### Strain along [0001] under uniaxial stress as a handle on the uniaxial stress of Si (R-3)

Here's the question: at which strain along [0001] under uniaxial stress does the uniaxial stress of Si (R-3) reach 0.6 GPa, to within 0.1 GPa? We answer it with PBE calculations in VASP. The runs available to us cover -1, -0.5, +0.5 and +1 %, and nothing in between.

The first run, at -0.5 %, gives -0.6 GPa.

Here is the reasoning. The value is too low, and more stretching needs more tensile stress. Following that, we pick +0.5 % and get 0.6 GPa.

Close enough to 0.6 GPa, and the search ends after two runs.